# Which of the crystals of space group R3 has the desired minimum direct gap?

The question is which of 13 crystals of space group R3 has a minimum direct gap of 1.902 eV, within 0.100 eV. The minimum direct gap was calculated for one candidate at a time, with revTPSS in VASP. Structural relaxation was carried out separately, with PBEsol, prior to these calculations.

The mean atomic mass is already known for all candidates:

<table>
<tr><th>candidate</th><th>mean atomic mass (u)</th></tr>
<tr><td>Sc3AlO6</td><td>25.8</td></tr>
<tr><td>Li2NbVO6</td><td>25.4</td></tr>
<tr><td>Li2BiAsO6</td><td>39.4</td></tr>
<tr><td>Li2TaVO6</td><td>34.2</td></tr>
<tr><td>YScAl2O6</td><td>28.4</td></tr>
<tr><td>Li2NbSbO6</td><td>32.5</td></tr>
<tr><td>AlIn3O6</td><td>46.7</td></tr>
<tr><td>LaSc2AlO6</td><td>35.2</td></tr>
<tr><td>AlGa2InS6</td><td>47.4</td></tr>
<tr><td>ScAl2InO6</td><td>31.0</td></tr>
<tr><td>GaInBi2O6</td><td>69.8</td></tr>
<tr><td>Sc2GaInO6</td><td>37.0</td></tr>
<tr><td>NaNb2CuO6</td><td>36.8</td></tr>
</table>

Among crystals of space group R3, a higher mean atomic mass has generally gone together with a smaller minimum direct gap in earlier results. The selection here is guided accordingly.

The calculation for Li2NbVO6, the first candidate, gives 2.762 eV.

That is too high, so the next candidate should have a higher mean atomic mass: Li2TaVO6, at 34.2 u. It gave 2.575 eV.

A linear estimate from the last two results points to a mean atomic mass near 65.9 u. The closest remaining candidate is GaInBi2O6, at 69.8 u, which gives 1.690 eV.

Too low, so AlIn3O6 was next, as its mean atomic mass of 46.7 u is lower. The result was 1.968 eV.

With this result, the crystal sought has been found, after four runs.